The minimum direct gap of Ta2NbAsO10 (Amm2) is to be brought to 3.24 eV, within 0.04 eV, by choosing the biaxial strain in the (001) plane. Each run is an optB88-vdW calculation in VASP. All structures were first relaxed using PBE. The runs are restricted to -1.5, 0, +1.5 and +3 %, and no other settings are available.

Starting at 0 %, the calculation gives 3.15 eV. This is too low, and one run does not show which way to go, so a second run is made at +3 %. It gives 2.63 eV.

Since the last step went the wrong way, -1.5 %, on the opposite side, is tried next, giving 3.36 eV. So no available setting reaches 3.24 eV within the tolerance: -1.5 % and 0 % are neighbours whose results lie on either side of it. We settle on 0 %, the closer of the two, with 3.15 eV. By linear interpolation the target corresponds to about -0.6 %.